**Density of InAs (zinc blende) as a function of share of As replaced by P**

We want the share of As replaced by P that brings the density of InAs (zinc blende) to 5.345 g/cm³. A deviation of up to 0.050 g/cm³ is accepted. The runs use GFN1-xTB, in tblite. Runs are only possible at 0, 25, 50, 75 and 100 %.

Run one, at 75 %, returns 4.835 g/cm³. That is too low. One run cannot show which way to go, so we try a second setting, at 100 %. It gives 4.538 g/cm³. A linear estimate from the last two points puts the target near 32 %. We run at 25 %, the closest setting on offer, and get 5.363 g/cm³. This meets the target of 5.345 g/cm³. We stop here.

The runs above are summarised in the table that follows, in the order in which they were made.

```
share replaced (%)  density (g/cm³)
75                            4.835
100                           4.538
25                            5.363
```